This example asks at which pressure the mean nearest-neighbour distance of AuSn (NiAs type) equals 2.811 Å, to within 0.001 Å. We answer it by calculations in VASP with PBEsol. Calculations are available only at the following settings: 0, 0.5, 1, 1.5 and 2 GPa.

The first run, at 1 GPa, gives 2.806 Å. The value so far is too low. Since pressure usually brings the atoms closer together, the next setting should lie on the side this indicates, so we try 0 GPa. It gives 2.815 Å.

Taking the last two runs and joining them with a straight line, we expect the target at roughly 0.44 GPa. The closest available setting, 0.5 GPa, gives 2.811 Å. The search therefore ends after three runs, since the result is within the tolerance.

All the runs discussed so far appear in the table below, listed in the order they were done.

| pressure (GPa) | mean nearest-neighbour distance (Å) |
|---|---|
| 1 | 2.806 |
| 0 | 2.815 |
| 0.5 | 2.811 |